ZrPbSeO2 (P4/mmm): pressure needed for a given minimum direct gap

At which pressure does ZrPbSeO2 (P4/mmm) have a minimum direct gap of 1.054 eV? Tolerance 0.008 eV. Runs use PW91 in VASP. We can compute at 0, 2.5, 5, 7.5 and 10 GPa and at no other settings.

At 7.5 GPa the value is 1.028 eV. Under the target. A second setting is needed, 5 GPa. Result is 1.070 eV. There is no setting that works. 5 GPa gives a result on one side of 1.054 eV, 7.5 GPa on the other. Both are outside the tolerance. We keep 5 GPa, with 1.070 eV, as the closest. Between the two, a straight line reaches the target at about 6.0 GPa.